**Matching a target ionisation energy among films with (001) faces**

The question is which of 10 films with (001) faces has an ionisation energy of 4.68 eV, to within 0.10 eV. We answer it with PBE+D3 calculations in CP2K 2026.2, one candidate at a time. A relaxation with PBE provides the crystal structures used here.

Earlier calculations provide the band gap for every candidate, as the following table shows.

```
candidate,crystal structure,film,band gap (eV)
KClO4(001),Pnma,7.4 Å,5.457
AgP2(001),P2_1/c,14.5 Å,0.299
SrSnO3(001),Pnma,5.8 Å,1.893
SiO2(001),–,"9 Å, O at the surface",3.508
AlPO4(001),P2_1,4.5 Å,5.522
Si5Se2O8(001),–,"9 Å, Se at the surface",2.374
Si5Te2O8(001),–,"9 Å, Te at the surface",1.515
Si5S2O8(001),–,"9 Å, S at the surface",2.826
SiGeO4(001),P2_1,21.4 Å,2.648
ZnAs(001),Pbca,3.8 Å,1.062
```

Earlier results for films with (001) faces show that those with a larger band gap mostly have a higher ionisation energy, and this trend guides the choice among the candidates.

We start with KClO4(001), whose ionisation energy comes out at 7.40 eV.

Since the result is too high, the next candidate has a smaller band gap. For SrSnO3(001) (1.893 eV), we obtain 5.27 eV.

A linear estimate from the last two points suggests a band gap near 0.906 eV. The closest remaining candidate is ZnAs(001), at 1.062 eV, giving 4.71 eV.

The result identifies this crystal as the one sought.